Selection of a crystal with a target density from crystals that contain oxygen

A density of 3.953 g/cm³, within 0.100 g/cm³, is the target of this search among 10 crystals that contain oxygen. For each candidate, the density is obtained from a separate BLYP+U calculation in VASP.

For all candidates, the mean atomic mass is available in advance, as listed below.

| candidate | structure | mean atomic mass (u) |
|---|---|---|
| Li2TaAsO6 | P4/m | 36.6 |
| Li2TaSbO6 | P4/m | 41.3 |
| MoO3 | ReO3 type | 36.0 |
| Al2O3 | R-3c | 20.4 |
| Li2TaNbO6 | P4/m | 38.4 |
| Hf4C3O | Cmmm | 95.7 |
| Ti2O3 | R-3c | 28.7 |
| Li2TaVO6 | P4/m | 34.2 |
| WO3 | ReO3 type | 58.0 |
| ReO3 | ReO3 type | 58.6 |

In earlier results for crystals that contain oxygen, the density is mostly higher when the mean atomic mass is higher. The selection of candidates is based on this. For Li2TaVO6, the first candidate, the calculated density is 5.139 g/cm³. This result is above the target, so a crystal with a lower mean atomic mass is taken next: Al2O3, whose mean atomic mass is 20.4 u. It gives 3.797 g/cm³. From the last two results, a linear estimate points to a mean atomic mass of roughly 22.0 u. Among those left, Ti2O3 is closest with 28.7 u. It returns 4.257 g/cm³. The search was ended at this stage. According to the guiding rule and the values computed so far, a mean atomic mass between 20.4 u and 28.7 u would be required. None of the untried candidates has a mean atomic mass in that range. The closest value, 3.797 g/cm³, was obtained for Al2O3.